The question is at which strain along [001] under uniaxial stress the volume per atom of WMo3Te8 (Imm2) reaches 25.720 Å³, within 0.030 Å³. We answer it with rev-vdW-DF2 calculations in VASP. The available runs are at 0, +1.2, +2.4 and +3.6 % only.

We start at 0 % and get 25.374 Å³. So far the result is too low. The physics helps here: stretching a crystal usually gives it more volume. Following that, we run +1.2 % and obtain 25.556 Å³. A linear estimate through the last two runs points to about +2.3 %. We run the nearest setting, +2.4 %, and obtain 25.730 Å³. This is close enough to 25.720 Å³, within the tolerance. The search ends after three runs.